Screening of crystals that contain arsenic with respect to density

For a set of 12 crystals that contain arsenic, a candidate with a density of 2.16 g/cm³, within 0.10 g/cm³, was sought. The calculations were performed with UPET and PET-OMat-S, one candidate at a time. The candidates are listed below together with their known mean atomic mass.

```
candidate,structure,mean atomic mass (u)
Ga5As2N3,R3m,54.0
Ga2In3Sb4As,R3m,104.6
Mg4ZnCdAs4,P-4m2,57.5
Ga3AlAs4,Pm,67.0
Li2As2C,I4/mmm,35.1
Al3As2N,Imm2,40.8
Al3AsP2,P-4m2,36.3
AlInAsP3,P3m1,51.6
Ga5InAs5P,Cm,72.4
AlGaAsP3,P3m1,44.1
Ag2As2TeSe2S3,Cm,74.7
Mg2Si2As3P,C2,45.1
```

For crystals that contain arsenic, earlier results indicate that the density is mostly higher when the mean atomic mass is higher. This relation was applied in selecting the candidates. A value of 2.78 g/cm³ was obtained for the first candidate, Al3AsP2. Since the value exceeded the target, Li2As2C, with a lower mean atomic mass of 35.1 u, was calculated next, yielding 2.14 g/cm³. This crystal matches the target of 2.16 g/cm³ within the tolerance and was accordingly taken as the result of the search.